The question addressed here is at which shear strain between [1-100] and [11-20] the mean nearest-neighbour distance of MgI2 (CdI2 type) comes to 2.9214 Å, allowing a deviation of 0.0010 Å. Calculations with PBE+D3(BJ)+SOC, run in SIESTA, are used to answer it. Runs can be carried out at 0, +1.12, +2.25 and +3.38 % and at no other settings.

The first run, at +3.38 %, gives 2.9062 Å. The search began at one end of the settings, where the result turned out too low. Only one direction was left open after that, and the following run, at +2.25 %, gave 2.9133 Å.

A linear estimate from the last two runs places the target near +1.0 %, so the next run is made at the nearest available setting, +1.12 %. It yields 2.9212 Å. That result lies close enough to the target of 2.9214 Å, and no further runs were needed.